# Screening crystals of space group Cmmm by transverse speed of sound

There are 12 crystals of space group Cmmm to choose from, and the goal is a transverse speed of sound of 4.36 km/s within 0.10 km/s. Candidates are calculated in turn with PET-MAD-S 1.6 in UPET 0.3.1. Earlier calculations already provide the mean nearest-neighbour distance of all candidates:

| candidate | mean nearest-neighbour distance (Å) |
|---|---|
| V5Sn | 2.55 |
| Rb2YTe2F | 2.87 |
| W2MoS9 | 2.33 |
| BiVO4 | 1.94 |
| TiNbAl6 | 2.70 |
| La3Pb7 | 3.36 |
| ThVB4 | 2.02 |
| W2MoO9 | 1.90 |
| Cd2SnF6 | 2.37 |
| W2MoSe9 | 2.45 |
| TiTaMo4 | 2.72 |
| WSiGe | 2.62 |

Among crystals of space group Cmmm, a larger mean nearest-neighbour distance has mostly gone with a lower transverse speed of sound in earlier results, so the next candidate is chosen accordingly.

First up is W2MoSe9. Its transverse speed of sound comes out at 2.14 km/s. Since the value falls short, a candidate with a smaller mean nearest-neighbour distance comes next. That is W2MoO9 (1.90 Å), which gives 4.43 km/s. That matches the target within the tolerance, so the search stops with this crystal.